## Search among crystals that contain indium for a given band gap

Target: a band gap of 2.39 eV within 0.10 eV, among 14 crystals that contain indium. Each candidate is calculated in turn with r2SCAN in the unnamed code. Geometries come from a relaxation with PBEsol. Candidates and their known mean atomic mass:

| candidate | mean atomic mass (u) |
|---|---|
| AlGa2In2As5 (R3m) | 77.07 |
| Ti2InNi2 (P4_2/mnm) | 65.59 |
| InCu4 (P-6m2) | 73.80 |
| K2Ga3In3 (R3m) | 78.98 |
| Ga2In2SbP3 (Cm) | 72.97 |
| GaIn4P5 (R3m) | 68.39 |
| CrInO3 (Pnma) | 42.96 |
| GaIn3As2N2 (P-4m2) | 74.01 |
| Al2In4Sb3P3 (Cm) | 80.95 |
| InAu4 (P-6m2) | 180.54 |
| In2AuPd2 (P3m1) | 127.89 |
| ScGa2InO6 (Cm) | 39.52 |
| In2AgAuO4 (P-6m2) | 74.81 |
| Y4AlGaIn4N10 (Pm) | 52.58 |

The search is guided by earlier results for crystals that contain indium: where the mean atomic mass is higher, the band gap is mostly smaller. First candidate: ScGa2InO6, 3.05 eV. The result is too high, which points to a higher mean atomic mass. The next candidate is therefore Ti2InNi2, with a mean atomic mass of 65.59 u, and it gives 0.00 eV. By a straight line through the last two results, the target lies near a mean atomic mass of 45.16 u. CrInO3, at 42.96 u, comes nearest and gives 1.23 eV. No match found. The wanted crystal should have a mean atomic mass from 39.52 u to 42.96 u, and none of the remaining candidates lies there. The nearest result was that of ScGa2InO6, 3.05 eV.